You want to know what pressure brings the mean nearest-neighbour distance of CoNi2B3 (C2/m) to 1.9217 Å, give or take 0.0005 Å. I find out with r2SCAN in VASP. Keep in mind that the setup allows 0, 1.5, 3 and 6 GPa and nothing else.

I start at 0 GPa and get 1.9272 Å. The value so far is too high. Since pressure usually brings the atoms closer together, I move to 1.5 GPa, which gives 1.9243 Å.

From the last two runs, a linear estimate gives about 2.8 GPa. The nearest available setting is 3 GPa, and there I get 1.9215 Å. This meets the target 1.9217 Å within the tolerance, so no further runs are needed.